The target is a volume per atom of 14.039 Å³ for CoNi2Pd3Si3 (I-4m2), with a tolerance of 0.050 Å³. The setting to be varied is the pressure. All runs use PET-OMat-S in UPET. Calculations are available only at the following settings: 0, 3, 6 and 12 GPa.

The search starts at 12 GPa, which gives 13.611 Å³.

The current value is too low. We recall that pressure lowers the volume per atom. This points to 3 GPa as the next setting, and the calculation gives 14.279 Å³.

Drawing a straight line through the last two points, we expect the target near 6.2 GPa. The run at 6 GPa, the nearest setting, gives 14.039 Å³.

This is within the tolerance. No further run is needed.

The following table summarises the runs. The order is that in which they were carried out.

| pressure (GPa) | volume per atom (Å³) |
|---|---|
| 12 | 13.611 |
| 3 | 14.279 |
| 6 | 14.039 |